**Finding the strain along [010] under uniaxial stress at which MgGeO2 (Cmc2_1) reaches a target band gap**

The aim is to find the strain along [010] under uniaxial stress at which MgGeO2 (Cmc2_1) has a band gap of 1.893 eV, to within 0.004 eV. I use rev-vdW-DF2 in VASP. The settings I can compute are limited to -0.75, 0, +0.75 and +1.5 %.

Starting at 0 %, I get 1.840 eV. Too low so far. I probe −0.75 % to see which way the value moves, and obtain 1.815 eV. Drawing a straight line through the last two results puts the target near +1.59 %. At +1.5 %, the nearest setting, I obtain 1.895 eV. It matches the target of 1.893 eV within the tolerance. Search complete.